**Target maximum zone-centre phonon frequency without LO shift for KI (NiAs type) and the pressure that yields it**

Question: at which pressure does the maximum zone-centre phonon frequency without LO shift of KI (NiAs type) reach 157 cm⁻¹, within 2 cm⁻¹? Calculations with PBE in VASP 6.6.1 answer it. Runs are available only at 0, 1, 2 and 3 GPa.

The search starts at 0 GPa. The result is 133 cm⁻¹. Since the first value was too low and came from an end setting, the search can only move one way. It moves to 1 GPa, which gives 146 cm⁻¹. The last two runs, joined by a straight line, point to about 1.8 GPa. The closest available setting is 2 GPa, which gives 156 cm⁻¹. This meets the target of 157 cm⁻¹. No further runs.